Finding a crystal with a given ionisation energy among films with (010) faces

To find which of 13 films with (010) faces reaches an ionisation energy of 8.01 eV within 0.20 eV, candidates are calculated in turn with HSE06@PBE in GPAW. Before these calculations, all structures were relaxed with PBEsol. The table below gives the band gap of each candidate, taken from earlier calculations.

| candidate | crystal structure | film | band gap (eV) |
|---|---|---|---|
| CaCdS2O8(010) | Amm2 | 6.9 Å | 5.8 |
| AlGa3As2P2(010) | Cm | 3.9 Å | 2.5 |
| BiSbTe2Se(010) | Cm | 4.2 Å | 1.8 |
| GaAlP2(010) | Pmc2_1 | 13.3 Å | 2.4 |
| Al2In2BAs5(010) | Cm | 6.0 Å | 0.8 |
| AlGa2InS6(010) | Cm | 5.5 Å | 2.7 |
| AgBi2S3Br(010) | P2_1/m | 10.0 Å | 2.0 |
| Zr3Si3N6Cl2F4(010) | – | 7 Å, Cl at the surface | 4.3 |
| Al3AsP2(010) | Imm2 | 11.7 Å | 1.7 |
| SrSiN2(010) | P2_1/c | 3.6 Å | 2.6 |
| BaGa2As2(010) | P2_1/c | 4.9 Å | 1.0 |
| Al2GaInP4(010) | Cm | 5.9 Å | 1.2 |
| Li3Al2GaO6(010) | C2/m | 8.5 Å | 5.1 |

Among films with (010) faces, a larger band gap has mostly gone together with a higher ionisation energy in earlier results, and the search uses this as a guide.

The first calculation, for BiSbTe2Se(010), yields an ionisation energy of 5.19 eV. To raise the value toward the target, we move to a larger band gap with Li3Al2GaO6(010), whose band gap is 5.1 eV. Its result is 7.36 eV. The result lies below the target, so the next choice is CaCdS2O8(010), with a larger band gap of 5.8 eV. This gives 8.92 eV. In total the search used three runs. By the results obtained and the rule that steered the choice of candidates, the crystal being sought should have a band gap somewhere between 5.1 eV and 5.8 eV. Since none of the remaining candidates lies in this range, the search ends without finding one. Among the results, Li3Al2GaO6(010) came closest with 7.36 eV.